The workflow calculates the band gap of 8 crystals that contain nitrogen, one at a time. It stops when a result lies within 0.05 eV of 1.31 eV. The calculations use PBE in ABINIT. The crystal structures were relaxed beforehand with PBEsol. The following table lists the mean atomic mass of the candidates, which is already known.

\begin{tabular}{lr}
\hline
candidate & mean atomic mass (u) \\
\hline
InAlN2 (P4/mmm) & 42 \\
YSc3GaN5 (Cm) & 36 \\
RuMo2N3 (P-6m2) & 56 \\
HfVN2 (P-6m2) & 64 \\
Zr3N2O3 (Cmcm) & 44 \\
WMo2N3 (P-6m2) & 70 \\
Sc2InN3 (P-3m1) & 41 \\
Ga2InN3 (P-3m1) & 49 \\
\hline
\end{tabular}

Earlier results for crystals that contain nitrogen show that those with a higher mean atomic mass mostly have a smaller band gap. This guides the choice of candidates. Candidate one is Zr3N2O3. It yields 2.86 eV. The value exceeds the target. A crystal with a higher mean atomic mass is chosen next: HfVN2, at 64 u. It gives 0.00 eV. The linear estimate through the last two points is a mean atomic mass of about 55 u. No remaining candidate matches it exactly. RuMo2N3 is nearest, at 56 u, and gives 0.00 eV. The result lies below the target. The search moves to a lower mean atomic mass. The next candidate is Ga2InN3, with 49 u. It yields 0.51 eV. The search ends without a match. The results so far and the search rule place the wanted mean atomic mass between 44 u and 49 u. None of the untried candidates has a value in that range. The closest result was for Ga2InN3, with 0.51 eV.